# Choosing the biaxial strain in the (0001) plane that gives CuRhO2 (R-3m) a target minimum direct gap

We search for the biaxial strain in the (0001) plane that gives CuRhO2 (R-3m) a minimum direct gap of 1.021 eV within 0.007 eV. The minimum direct gap is calculated with PBEsol in GPAW. Only the settings -0.8, 0, +0.8 and +1.6 % are available for calculation.

Starting at +0.8 %, the result is 0.980 eV.

The result is below the target. A second run at +1.6 % is needed to find the direction. It gives 1.020 eV. The deviation from 1.021 eV is within the tolerance. In total, the search took two runs.